The aim is to set the pressure so that Na2MgC2O6 (R-3) reaches a lattice parameter a of 4.8542 Å, to within 0.0050 Å. Calculations with PET-MAD-S 1.6 in UPET 0.3.1 are used for this. Runs are only possible at 0, 2.5, 5 and 7.5 GPa.

We start at 0 GPa. The result is 4.9383 Å. The result so far is too high. Physics gives a guide here: pressure usually shortens the lattice parameters. Following it, we choose 2.5 GPa and obtain 4.9013 Å. On a straight line through the last two results, the target lies at about 5.7 GPa. At 5 GPa, the nearest available setting, we get 4.8700 Å. Closer, but not there yet. Going further, to 7.5 GPa, gives 4.8427 Å. Settings 5 GPa and 7.5 GPa sit next to each other. Their results lie either side of 4.8542 Å. Neither falls within the tolerance. The best available is 7.5 GPa, at 4.8427 Å. Drawing a line between the two results gives about 6.4 GPa.